Searching among crystals of space group I4_1/amd for a target density of states near the Fermi level

We search 8 crystals of space group I4_1/amd for one with a density of states near the Fermi level of 0.30 states/eV per atom to within 0.01 states/eV per atom. Candidates are calculated one after another using LDA in VASP. Relaxation of the crystal structures had been carried out earlier, with r2SCAN. As a guide, the known values of the mean atomic mass are listed below for each candidate.

```
candidate  mean atomic mass (u)
InCuSe2                   84.08
La2BiTe                  153.60
MoB                       53.38
LiTiO2                    21.70
IrO2                      74.74
NbO2                      41.63
Sn                       118.71
TiNbN2                    42.20
```

In crystals of space group I4_1/amd, as earlier results show, those with a higher mean atomic mass mostly also have a higher density of states near the Fermi level. The search is directed accordingly.

A first calculation for IrO2 yields 0.59 states/eV per atom. This is too high, so a crystal with a lower mean atomic mass comes next: LiTiO2, whose mean atomic mass is 21.70 u. It gives 0.30 states/eV per atom. This crystal is therefore the one that was sought, and the search ends after two runs.